For CdHgS2 (P3m1), the task is to find the biaxial strain in the (0001) plane at which the volume per atom comes to 25.02 Å³, give or take 0.03 Å³. The runs were done with LDA in SIESTA 5.4.2. One thing to be aware of is that the setting cannot be varied freely. Runs are possible at -0.75, 0, +0.75 and +1.5 % and at no other values.

The first run, at +0.75 %, gives 24.84 Å³. The current result is too low, and stretching a crystal usually gives it more volume. Putting those two together, the next setting to try was +1.5 %. It gave 25.01 Å³. That is within the tolerance, so the search stops here.